Target density within a set of crystals of three elements

We look for a crystal among 10 crystals of three elements with a density of 4.1 g/cm³, to within 0.2 g/cm³. Each run covers one candidate, with r2SCAN+D3(BJ) in the unnamed plane-wave code.

The mean atomic mass of each candidate is already known:

```
candidate,structure,mean atomic mass (u)
PTeI,P3m1,95
Na2Be2O3,P2_1/c,16
AlGa2P3,P3m1,43
AlAgSe2,P3m1,73
AlGaO3,Cmc2_1,29
Nb2SO3,Pm,44
Mg3Te2Se,P3m1,68
H6C8O,P2_1,8
Cu2AgPt,I4/mmm,108
NiPt2Se6,R-3,103
```

Earlier results for crystals of three elements show that those with a higher mean atomic mass mostly have a higher density. This guides the choice.

Run 1, Cu2AgPt: 13.2 g/cm³. This is too high, so next is a crystal with a lower mean atomic mass: H6C8O, with 8 u. It gives 1.4 g/cm³. The last two results, joined by a straight line, point to a mean atomic mass near 31 u. Among those left, AlGaO3 at 29 u is closest, and it gives 4.9 g/cm³. A straight line through the last two results meets the target at a mean atomic mass of about 24 u, so we calculate Na2Be2O3, the nearest remaining at 16 u, and get 3.0 g/cm³. The search has ended without a match. The results so far and the search rule put the wanted mean atomic mass between 16 u and 29 u, but no untried candidate falls in that range. The closest result came from AlGaO3, with 4.9 g/cm³.